### A target shear modulus among crystals that contain strontium

The question is which of 11 crystals that contain strontium reaches a shear modulus of 52 GPa, with a tolerance of 2 GPa. MACE-MPA-0 calculations in MACE 0.3.16 test one candidate at a time.

Earlier calculations supply the mean nearest-neighbour distance for all candidates, which are listed here.

| candidate | structure | mean nearest-neighbour distance (Å) |
|---|---|---|
| BaSrOsO4 | I4mm | 2.179 |
| SrSc2B2O7 | R32 | 1.610 |
| Sr2HfFeO6 | Fm-3m | 2.154 |
| SrCd2Sb2 | P-3m1 | 3.014 |
| SrTiNi2Sb2 | R3m | 2.574 |
| BaSr3Hg2Bi4 | Cm | 3.176 |
| Ba2SrO3 | Cmcm | 2.671 |
| SrNb2SnO6 | P4/mmm | 2.208 |
| SrMgTi2O6 | Fm-3m | 2.109 |
| SrCa3Zn2N4 | Amm2 | 2.087 |
| SrPdO2 | P4/mmm | 2.207 |

Earlier results for crystals that contain strontium show that those with a larger mean nearest-neighbour distance mostly have a lower shear modulus, and this guides the choice.

The first calculation, for Sr2HfFeO6, gives 60 GPa.

The result is too high. Next is SrNb2SnO6, whose mean nearest-neighbour distance is larger at 2.208 Å, and it gives 51 GPa.

It is therefore the crystal that was sought, and no further candidates need checking.